The question here is at which pressure the density of Sr2ZrPbO6 (Fm-3m) reaches 6.54 g/cm³, within 0.02 g/cm³. We answer it with calculations using SevenNet-0 in SevenNet 0.13.0. Calculations are available only at the following settings: 0, 2.5, 5 and 7.5 GPa.

A first calculation at 0 GPa yields 6.21 g/cm³.
The value so far is too low. Since pressure raises the density, the next run moves to 2.5 GPa, which gives 6.32 g/cm³.
A linear estimate from the last two runs puts the target near 7.5 GPa. We use the closest available setting, 7.5 GPa, and get 6.53 g/cm³.
This meets the target within the tolerance. In total the search took three runs.